The question here is which share of Al replaced by In brings the mean nearest-neighbour distance of Al3GaO6 (Cm) to 2.0105 Å, with a tolerance of 0.0090 Å. The runs were done with PBE in SIESTA. We can run the calculations at 0, 33.3, 66.7 and 100 %, and at no other settings.

The first run, at 0 %, gives 1.8370 Å. Starting from an extreme setting gave a value that is too low. That leaves settings on one side only, and the next run, with 33.3 %, gives 1.9006 Å. A straight line through the two latest results hits the target at about 91 %. The closest setting is 100 %, with a result of 2.0163 Å. This result is close enough to 2.0105 Å, so we stop here.